The question was what share of Ge replaced by Si brings the maximum zone-centre vibration frequency of Ge3N4 (Fd-3m) to 851 cm⁻¹, give or take 7 cm⁻¹. I searched for the answer with PBE in VASP 6.6.1. The settings available to me are 0, 16.7, 50, 83.3 and 100 %, and nothing in between.

At 100 %, the first result was 936 cm⁻¹.

The value from my first run was too high, and that run had used the last setting available in that direction. That left one side only, so I tried 83.3 % and got 908 cm⁻¹.

Following a straight line through the last two results, I expected the target near 49 %. So I tried 50 %, the nearest setting, and got 855 cm⁻¹.

This meets the target of 851 cm⁻¹ within the tolerance, and I ended the search after three runs.